Among 13 crystals of space group P3m1, we seek one with a Young's modulus of 58.25 GPa within 4.00 GPa. The Young's modulus is calculated for one candidate at a time with MACE-MPA-0 in MACE. The volume per atom of each candidate, known from earlier calculations, is listed below.

| candidate | volume per atom (Å³) |
|---|---|
| In3As2P | 28.633 |
| AlNiRh | 13.036 |
| Hg6TeSe3S2 | 30.781 |
| In2AsP | 28.084 |
| VWN2 | 10.851 |
| Ga2BiAs | 28.634 |
| ZrTaC | 15.125 |
| NbGeC2 | 13.082 |
| Ge11C | 21.587 |
| Ga3AsPN | 18.708 |
| Al5InSbN5 | 13.670 |
| MnZnO2 | 13.236 |
| Be2CdHgS4 | 20.096 |

Earlier results for crystals of space group P3m1 show that those with a larger volume per atom mostly have a lower Young's modulus. This tendency guides the choice of candidates. The search starts with In2AsP, which gives 65.42 GPa. With the result too high, Ga2BiAs is selected for its larger volume per atom (28.634 Å³). Its calculated value is 44.40 GPa. The result being too low, the search proceeds to In3As2P, whose volume per atom of 28.633 Å³ is smaller. It returns 60.64 GPa. This identifies the crystal sought, and no further candidates need to be examined.